## Selecting a crystal from crystals of space group I4/mmm by its net spin moment per atom

The question in this part is which of 9 crystals of space group I4/mmm has a net spin moment per atom of 1.38 μB, within 0.05 μB, where the net spin moment per atom is calculated for one candidate at a time with TPSS in VASP 6.6.1. The crystal structures used here had already been relaxed with PBE before these calculations were carried out.

Earlier calculations provide the density of states near the Fermi level of all the candidates, and these values are collected in the following table.

```
candidate  DOS within 0.2 eV of the Fermi level (states/eV per atom)
LaMn2Ge2                                                         0.6
Hf2VN3                                                           0.3
FeCo2Pd2                                                         0.8
FeCo2Pt2                                                         0.8
Hf2CrN3                                                          0.4
CrHg2O4                                                          0.3
FeCo2Ni2                                                         1.1
CrCd2O4                                                          0.3
Ni2Pt                                                            1.4
```

Earlier results for crystals of space group I4/mmm show that those with a higher density of states near the Fermi level mostly also have a larger net spin moment per atom, and this trend was used to guide the choice of candidates.

1. The search begins with LaMn2Ge2, for which the calculation gives 0.84 μB.
2. The result is too low, which points to a higher density of states near the Fermi level. The next candidate is therefore FeCo2Ni2, with a density of states near the Fermi level of 1.1 states/eV per atom, and it gives 1.45 μB.
3. This is too high, so the next candidate should have a lower density of states near the Fermi level: FeCo2Pd2, with a density of states near the Fermi level of 0.8 states/eV per atom, which gives 1.40 μB.

This meets the target of 1.38 μB within the tolerance, so the search ends with this crystal after three runs.